Using PBEsol in Quantum ESPRESSO, we look for the pressure at which the lattice parameter a of SrF2 (fluorite) equals 5.7583 Å to within 0.0100 Å. Keep in mind that calculations are available only at 0, 3, 6 and 12 GPa, so the answer has to be one of these settings.

At 3 GPa, the first calculation yields 5.6854 Å. So far the result is too low. Recall that pressure usually shortens the lattice parameters. Following that, we try 0 GPa next and obtain 5.7573 Å. This meets the target of 5.7583 Å within the tolerance, so no further runs are needed.